Target: a volume per atom of 10.713 Å³ for LiNbO3 (R-3c), within 0.010 Å³, reached by adjusting the biaxial strain in the (0001) plane. Method: PBE, in VASP. Within this protocol, a run can be made at each of -1, -0.5, 0, +0.5 and +1 %, and at no setting outside this list.

A first calculation at 0 % returns 10.850 Å³.

Because stretching a crystal usually gives it more volume, a result that is too high tells us which side to search next. The protocol takes -0.5 % and obtains 10.781 Å³.

From the last two results a linear estimate of -0.99 % follows. The nearest available setting to this is -1 %, which gives 10.714 Å³.

The result lies close enough to the target of 10.713 Å³, and the search stops after three runs.